# Tuning the lattice parameter b of GeSn2C (Pm) by pressure

This search seeks the pressure for which GeSn2C (Pm) has a lattice parameter b of 2.7728 Å, with a tolerance of 0.0020 Å. Each run is a PBEsol calculation performed in GPAW. Within this study, a crystal can be evaluated at 0, 3, 6 and 12 GPa only.

At 0 GPa, the initial calculation yields 2.7904 Å. So far the value is too high. It is known that pressure usually shortens the lattice parameters. The search therefore moves to 3 GPa, and the result is 2.7730 Å. This value satisfies the tolerance, and the search therefore ends.